# Biaxial strain in the (001) plane as a control on the density of Hf2Ge (I4/mcm)

This search targets a density of 12.47 g/cm³, within 0.03 g/cm³, for Hf2Ge (I4/mcm). The variable is the biaxial strain in the (001) plane, and PBEsol calculations in the unnamed plane-wave code supply each value. Runs are available at -0.75, 0, +0.75 and +1.5 % and at no other settings.

We begin at 0 % and obtain 12.66 g/cm³. The value so far is too high. Since stretching a crystal usually lowers its density, the search moves to +1.5 %, which gives 12.40 g/cm³. The linear estimate from the last two runs points to about +1.10 %. We run the nearest available setting, +0.75 %, and obtain 12.53 g/cm³. Between the adjacent settings +0.75 % and +1.5 %, the result passes through 12.47 g/cm³, but neither setting comes within the tolerance. Of the two, +0.75 % lies closer, giving 12.53 g/cm³. Interpolating linearly, the target corresponds to roughly +1.10 %.